To find which of 10 crystals of space group C2 has a volume per atom within 0.50 Å³ of 25.80 Å³, I calculated the candidates in turn with r2SCAN+D3(BJ), using the unnamed code. For guidance I used the known mean atomic mass of each candidate, given in this table.

| candidate | mean atomic mass (u) |
|---|---|
| MgSi2SnO7 | 28.3 |
| Al2Ga2GeSb2Te | 79.6 |
| BeCu2GeTe2Se2 | 77.7 |
| In2Cu2Se3S | 78.2 |
| Ge2SeS3 | 53.4 |
| HfTiSi3Ge | 63.9 |
| Ga2CuAgTe2Se2 | 90.5 |
| TeSe | 103.3 |
| In2Cu2SeS3 | 66.5 |
| TiTaSi3Ge | 64.3 |

Earlier results for crystals of space group C2 show that those with a higher mean atomic mass mostly have a larger volume per atom, so I used that to guide my choice.

The first candidate was In2Cu2SeS3. Its volume per atom is 21.65 Å³. As the last result was too low, the search moved to a higher mean atomic mass and took In2Cu2Se3S (78.2 u), giving 23.29 Å³. The last two points, on a straight line, suggest a mean atomic mass of about 96.1 u. Among those left, Ga2CuAgTe2Se2 is nearest with 90.5 u. It came out at 25.61 Å³. So this one fits, and I did not need to look further.